At which share of Ge replaced by Si does the lattice parameter c of TiNiGe (Pnma) reach 7.0735 Å, within 0.0040 Å? Calculations with SevenNet-l3i5 in SevenNet should answer this. Calculations can be done at 0, 25, 50, 75 and 100 % and at no other setting.

Run one is at 0 % and yields 7.1597 Å. We started at the end of the range, and the result came out too high. That leaves settings on one side only. Next is 25 %, which gives 7.1347 Å. A linear estimate from the last two points puts the target near 86 %. We run the closest available setting, 75 %, and get 7.0655 Å. With 25 % and 75 % on opposite sides of the target, the next run is at 50 %, which gives 7.0859 Å. No setting meets the target. 50 % and 75 % are neighbours, and 7.0735 Å lies between their results, but neither is within the tolerance. The closest is 75 %, at 7.0655 Å. A straight line between the two reaches 7.0735 Å at about 65 %.